The aim is to find the biaxial strain in the (010) plane at which TiSnPb2O6 (Pmm2) has a band gap of 4.04 eV, within 0.01 eV. Method: r2SCAN0 in VASP. The crystal structures were relaxed beforehand with PBE. Runs are possible only at the following settings: 0, +0.5, +1 and +1.5 %.

The first run, at +0.5 %, gives 4.14 eV.
That is too high, and one run does not show which way to go. A second run at 0 % gives 4.19 eV.
A straight line through the two latest runs points to about +1.50 %. The run at +1.5 %, closest to it, gives 4.04 eV.
The result lies within the tolerance, so no further run is needed.